Which share of Ba replaced by Na brings the lattice parameter a of BaSi2 (CdI2 type) to 4.1004 Å, within 0.0050 Å, can be answered with MACE-MPA-0 calculations in MACE, and that is what was done here. We can run the calculation at 0, 5.56, 11.11 and 16.67 % and at no other setting.

The search begins at 11.11 %, which gives 4.0703 Å.
This falls short of the target, but one point alone does not tell the direction, so the next run is at 0 %. It gives 4.1167 Å.
A straight line through the last two runs reaches the target at about 3.9 %. The nearest available setting is 5.56 %, which gives 4.0914 Å.
The target of 4.1004 Å lies between the results for 0 % and 5.56 %, which are neighbouring settings, but neither result is within the tolerance. The closest is 5.56 % at 4.0914 Å, and a straight line between the two results would reach the target at about 3.6 %.